Target: a longitudinal speed of sound of 7.2 km/s, within 0.1 km/s. Candidates: 15 crystals of space group Cmmm. Each is calculated in turn with rigid-ion Morse in LAMMPS 22 Jul 2025.

The table below gives the mean nearest-neighbour distance of every candidate. These values come from earlier calculations.

| candidate | mean nearest-neighbour distance (Å) |
|---|---|
| SrCaZr2O6 | 2.1854 |
| TiSnO4 | 1.9713 |
| TiGeO4 | 1.9065 |
| Ba2CaSn3O9 | 2.2052 |
| TiSiO4 | 1.8408 |
| Ba2SrTi3O9 | 2.1460 |
| BaSr2Zr2SnO9 | 2.2339 |
| Mg3ZnO4 | 2.1057 |
| ZrGeO4 | 1.9200 |
| Sr3ZrTi2O9 | 2.1223 |
| GeSn3O8 | 1.9624 |
| Si3GeO8 | 1.8272 |
| Ba4SrZr5O15 | 2.2644 |
| Sr3Zr2SnO9 | 2.2208 |
| Ba3Zr2SnO9 | 2.2488 |

For crystals of space group Cmmm, earlier results indicate that the longitudinal speed of sound is mostly lower where the mean nearest-neighbour distance is larger. The search uses this to decide which candidate to try.

The search starts with TiSnO4. The result is 8.2 km/s. The result is above the target. Mg3ZnO4 has a larger mean nearest-neighbour distance (2.1057 Å) and is tried next. It gives 8.4 km/s. The rule of thumb fails for Mg3ZnO4. Its result lies further from the target. Other things than the mean nearest-neighbour distance matter too. Search continues. To bring the value down, we select Ba4SrZr5O15, whose mean nearest-neighbour distance of 2.2644 Å is larger, and obtain 7.3 km/s. This is the one that was looked for, with the target of 7.2 km/s met.